We determine the strain along the line at right angles to a shortest lattice vector under uniaxial stress for which the ionisation energy of MoTe4Br (single layer) comes to 5.243 eV, within 0.002 eV, by a sequence of calculations with r2SCAN in the unnamed code. At settings other than -1, 0, +1 and +2 %, no runs could be done.

At 0 %, the first calculation yields 5.297 eV.
Being too high, the result calls for a change of setting whose direction is not yet known. The run at -1 % gives 5.325 eV.
A straight line fitted through the two latest points meets the target near +1.9 %. The closest setting available, +2 %, yields 5.237 eV.
Since the results at 0 % and +2 % bracket the target, a run is made at +1 %, which lies between them. It yields 5.242 eV.
The deviation from the target is now within the tolerance, and the search is concluded.